Calculations with MACE at the MACE-MPA-0 level are used to find the share of Ge replaced by Si at which PdPtGe2 (Pmc2_1) has a maximum zone-centre vibration frequency of 341.51 cm⁻¹ ± 1.00 cm⁻¹. No runs are provided outside the set 25, 50, 75 and 100 %.

A first calculation at 50 % gives 322.02 cm⁻¹. Below target, direction unknown. Next run at 25 %: 321.93 cm⁻¹. Since the last step went the wrong way, 75 % is tried on the other side. Result: 341.96 cm⁻¹. The result matches 341.51 cm⁻¹ within the tolerance. The search ends after three runs.